Tuning the lattice parameter c of HfSiC2 (R3m) by pressure

Calculations with PBE, run in VASP 6.6.1, were set up to find the pressure at which the lattice parameter c of HfSiC2 (R3m) reached 16.717 Å, give or take 0.010 Å. Only a fixed set of settings was available for the simulations: 0, 3, 6 and 9 GPa.

The first run, at 0 GPa, gave 16.790 Å. With the current value too high, the search drew on a basic fact: pressure usually shortens the lattice parameters. Following it, the next run was made at 3 GPa and gave 16.714 Å. That was close enough to 16.717 Å, and the search ended after two runs. An interpolation between the runs put the exact value of 16.717 Å at about 2.88 GPa.